For TaNbCN (P4/mmm), we look for the biaxial strain in the (100) plane that gives a Fermi velocity of 8.656 ×10⁵ m/s within 0.020 ×10⁵ m/s. The Fermi velocity is calculated with PBEsol, using Quantum ESPRESSO. For this question, the set of allowed settings is fixed: -2.4, -1.2, 0, +1.2 and +2.4 %.

At -2.4 %, the first run gives 8.873 ×10⁵ m/s. The result of the first run, made at the edge of the range of settings, was above the target. This leaves settings on one side only. Of these, -1.2 % is run next, with the result 8.650 ×10⁵ m/s. This lies within the tolerance around the target, and the search is complete after two runs. Interpolated between the runs, the setting that gives exactly 8.656 ×10⁵ m/s is about -1.23 %.